Which shear strain between [001] and [100] gives CoNi4Si10 (I4/m) a mean nearest-neighbour distance of 2.3266 Å, within 0.0004 Å? Each run is a PET-OMat-S calculation in UPET. Calculations can be done at 0, +1.5, +3 and +4.5 % only.

Initial setting +3 % gives 2.3245 Å. Below target. To find the direction, a second run at +4.5 %: 2.3206 Å.

Drawing a straight line through the last two results gives about +2.2 %. +1.5 % is the nearest setting and yields 2.3266 Å. This is within the tolerance, so the search ends.